### Finding a target formation energy among crystals of space group I-42m

Among 15 crystals of space group I-42m, we look for a formation energy of -1.094 eV/atom, to within 0.100 eV/atom, running r2SCAN in VASP 6.6.1 for one candidate after another.

The mean nearest-neighbour distance of each candidate is known from earlier calculations, as listed below.

| candidate | mean nearest-neighbour distance (Å) |
|---|---|
| LaLuAl2O6 | 1.99 |
| CoCu2PbSe4 | 2.43 |
| MgGa2Se4 | 2.45 |
| Li3PS4 | 2.20 |
| NaLaGe2O6 | 2.01 |
| BaAg2GeSe4 | 2.58 |
| Hf2TiNbO8 | 1.97 |
| Rb2KVO8 | 1.82 |
| HfBeAg2S4 | 2.28 |
| Na3AsS4 | 2.40 |
| Na2SrGeS4 | 2.45 |
| Cu3BiS4 | 2.32 |
| ZnBeSn2As4 | 2.39 |
| LaTi2O6 | 2.01 |
| KScHf2O6 | 2.14 |

Among crystals of space group I-42m, earlier results show that a larger mean nearest-neighbour distance mostly goes with a higher formation energy, and the choice follows this. A first calculation, for Na3AsS4, returns -0.874 eV/atom. Too high. Turning to a smaller mean nearest-neighbour distance, the next candidate is Cu3BiS4 (2.32 Å), which gives -0.300 eV/atom. This time the rule fails: Cu3BiS4 moves away from the target, so more than mean nearest-neighbour distance is at play. The search proceeds. Since the result exceeds the target, Li3PS4 follows, with a smaller mean nearest-neighbour distance of 2.20 Å, and yields -1.098 eV/atom. The search ends here, after three runs: this crystal meets the target, -1.094 eV/atom.